### Finding the biaxial strain in the (100) plane that sets the volume per atom of Al2Cu2SbPCl2 (C2)

Target: a volume per atom of 25.75 Å³ ± 0.04 Å³ for Al2Cu2SbPCl2 (C2). Setting varied: biaxial strain in the (100) plane. Method: PBE in VASP. Runs are available only at -1.6, -0.8, 0, +0.8 and +1.6 %.

At 0 %, the starting point, the result is 25.96 Å³.

Because stretching a crystal usually gives it more volume, a value that is too high calls for a move toward −0.8 %. That run gives 25.76 Å³.

The search is complete after two runs, since this value is within the tolerance.